At what strain along [111] under uniaxial stress does the mean nearest-neighbour distance of InP (zinc blende) come to 2.587 Å, within 0.001 Å? The runs below, done with LAK in VASP 6.6.1, answer this. I should say that runs are possible at -2, -1, 0, +1 and +2 % and at nothing in between.

The first setting tried was -1 %, and it gave 2.574 Å. The value so far is too low. Since stretching a crystal usually moves its atoms apart, the next setting belongs on the side that corrects this, so I tried +1 %, which gives 2.591 Å. The results at -1 % and +1 % bracket the target, so the next run was at 0 %. It gave 2.588 Å. That meets the target within the tolerance, so there was no need to go further. In all, the search used three runs.